## Finding the strain along [1-100] under uniaxial stress that gives TaSiC2 (R3m) a chosen Fermi velocity

The question is at which strain along [1-100] under uniaxial stress the Fermi velocity of TaSiC2 (R3m) reaches 3.578 ×10⁵ m/s, within 0.007 ×10⁵ m/s. Calculations with rVV10 in VASP answer it. The structures used here come from an earlier relaxation with r2SCAN. Values can be obtained at -2.4, -1.6, -0.8 and 0 %, but not in between.

The first setting is 0 %. It gives 3.668 ×10⁵ m/s. Too high a result at the end of the range leaves only one direction open. The first run gave such a result. The next run therefore uses -0.8 %. It yields 3.635 ×10⁵ m/s. A straight line through the last two runs reaches the target at about -2.18 %. The nearest setting available is -2.4 %. It gives 3.565 ×10⁵ m/s. Between -2.4 % and -0.8 %, the value passes the target. So -1.6 % is tried next. It gives 3.599 ×10⁵ m/s. The search ends without a match. -2.4 % and -1.6 % are adjacent settings, and their results bracket 3.578 ×10⁵ m/s. Neither is close enough. -2.4 % comes closest, at 3.565 ×10⁵ m/s. Between the two, a straight line crosses 3.578 ×10⁵ m/s at about -2.09 %.